Here the target is an ionisation energy of 6.567 eV, within 0.200 eV. There are 12 films with (10-11) faces to choose from. We work through them one at a time with PBEsol in Quantum ESPRESSO 7.5. Each candidate's band gap is already known from earlier work. Here they are.

```json
[
  {"candidate": "NaNbO3(10-11)", "crystal structure": "R-3", "film": "17.7 Å", "band gap (eV)": 3.9},
  {"candidate": "SrCd2As2(10-11)", "crystal structure": "P-3m1", "film": "10.2 Å", "band gap (eV)": 0.5},
  {"candidate": "La2O3(10-11)", "crystal structure": "P-3m1", "film": "11.8 Å", "band gap (eV)": 1.0},
  {"candidate": "Si(10-11)", "crystal structure": "R-3", "film": "10.4 Å, H-capped", "band gap (eV)": 0.4},
  {"candidate": "B6As(10-11)", "crystal structure": "R-3m", "film": "9.7 Å", "band gap (eV)": 0.2},
  {"candidate": "Li2SnN2(10-11)", "crystal structure": "P-3m1", "film": "10.0 Å", "band gap (eV)": 0.8},
  {"candidate": "AlGaO3(10-11)", "crystal structure": "R-3", "film": "16.1 Å", "band gap (eV)": 2.7},
  {"candidate": "SiSn(10-11)", "crystal structure": "R-3m", "film": "3.6 Å, H-capped", "band gap (eV)": 1.5},
  {"candidate": "TeS2(10-11)", "crystal structure": "–", "film": "10 Å, S at the surface", "band gap (eV)": 0.3},
  {"candidate": "SrSb2O6(10-11)", "crystal structure": "P-31m", "film": "14.0 Å", "band gap (eV)": 2.2},
  {"candidate": "ZrGe2O6(10-11)", "crystal structure": "–", "film": "12 Å, O at the surface", "band gap (eV)": 3.2},
  {"candidate": "SiGe3(10-11)", "crystal structure": "R-3m", "film": "10.3 Å, H-capped", "band gap (eV)": 0.8}
]
```

Earlier work on films with (10-11) faces helps here. In those crystals, the ionisation energy mostly rises as the band gap rises. So we pick candidates accordingly.

First up is B6As(10-11), with a result of 5.462 eV. A larger band gap should bring the value up. So we try La2O3(10-11), at 1.0 eV. The result is 2.184 eV. So La2O3(10-11) moved us away from the target. The rule of thumb fails here, and the band gap is not the whole story. The search goes on. A larger band gap should bring the value up. So we try NaNbO3(10-11), at 3.9 eV. The result is 6.550 eV. That is the crystal we wanted. It took three runs.